Among 10 crystals of space group P3m1 that contain copper, a crystal with a density of 4.79 g/cm³, within 0.20 g/cm³, is sought. Each candidate is calculated in turn with SevenNet-l3i5 using SevenNet.

The table below gives the known mean atomic mass of each candidate.

| candidate | mean atomic mass (u) |
|---|---|
| GaCuO2 | 41 |
| ZnCuTe2 | 96 |
| NiCuSe2 | 70 |
| InCu7Ag2Sn2 | 84 |
| Cu2AgAuSn4 | 113 |
| Al3CoCu | 41 |
| ZnCd2CuO4 | 52 |
| GaCuSe2 | 73 |
| GaCuS2 | 49 |
| CuSbTeSe | 98 |

As a guide, earlier data on crystals of space group P3m1 that contain copper show that the density is mostly higher for those whose mean atomic mass is higher.

For InCu7Ag2Sn2, the first candidate, the density comes out as 9.00 g/cm³. Since the value exceeds the target, a crystal with a lower mean atomic mass is chosen next. This is Al3CoCu, at 41 u, which gives 4.76 g/cm³. The search ends here, since this crystal meets the target within the tolerance.